### Memo: biaxial strain in the (100) plane needed to reach a target Fermi velocity for Pt2Si (I4/mmm)

Question: at which biaxial strain in the (100) plane does the Fermi velocity of Pt2Si (I4/mmm) reach 11.378 ×10⁵ m/s, within 0.020 ×10⁵ m/s? Calculations with r2SCAN in VASP 6.6.1 are used to answer it. Runs are available only at 0, +1.2, +2.4 and +3.6 %.

The first run, at 0 %, gives 11.058 ×10⁵ m/s. Too low at the extreme setting means every candidate left lies on one side of it. The next run uses +1.2 % and returns 11.366 ×10⁵ m/s. The result meets the target (11.378 ×10⁵ m/s) within tolerance. Search complete.